### Matching a wanted mean nearest-neighbour distance in ZnGeP2 (P-4m2) by changing the share of Ge replaced by Si

I search for the share of Ge replaced by Si that gives ZnGeP2 (P-4m2) a mean nearest-neighbour distance of 2.318 Å, within 0.003 Å. The runs use HSE06 in the unnamed code. I can run the calculations at 0, 33.3, 66.7 and 100 % and at no other settings.

My first run is at 66.7 %. It gives 2.301 Å. That falls short of the target, but one run alone does not show which way to go. At 100 % I get 2.297 Å. Wrong direction, so 0 %, on the other side, is next. It gives 2.354 Å. The target lies between the results at 0 % and 66.7 %, so I try 33.3 %, which lies between them. It gives 2.318 Å. That result is close enough to 2.318 Å, and the search ends after four runs.